Solution: choosing the strain along [110] under uniaxial stress that gives GaAs (zinc blende) its wanted uniaxial stress

Using rSCAN in GPAW 26.7.0, runs at several settings of strain along [110] under uniaxial stress are made until the uniaxial stress of GaAs (zinc blende) lies within 0.30 GPa of 2.69 GPa. Results can be obtained for -2.4, -1.2, +1.2 and +2.4 %, and for no other settings.

Starting at -2.4 %, the result is -3.13 GPa. Known from physics: more stretching needs more tensile stress. With the current value too low, the search moves to +1.2 % and obtains 1.43 GPa. Drawing a straight line through the last two results puts the target at about +2.2 %, so +2.4 % is run next and gives 2.76 GPa. Here the result meets the target of 2.69 GPa within the tolerance, and the search is finished.